The task here is to find the biaxial strain in the (001) plane at which ZrTi3O8 (Pm) has a band gap of 3.51 eV, allowing 0.02 eV either way. The calculations use r2SCAN in the unnamed code. I can only run the calculation at the following settings: -2.4, -1.6, -0.8 and 0 %.

At 0 % the calculation gives 3.38 eV. The first run sat at one end of the available settings and fell short. That leaves me settings on one side only. The next is -0.8 %, and it gives 3.46 eV.

Fitting a straight line through the two latest runs, I estimate -1.30 %. At -1.6 %, the closest setting available, the value is 3.54 eV. No setting meets the tolerance. The target of 3.51 eV lies between the results for -1.6 % and -0.8 %, which are neighbours, but neither is close enough. The closest is -1.6 %, with 3.54 eV. A straight line between the two results reaches the target at about -1.30 %.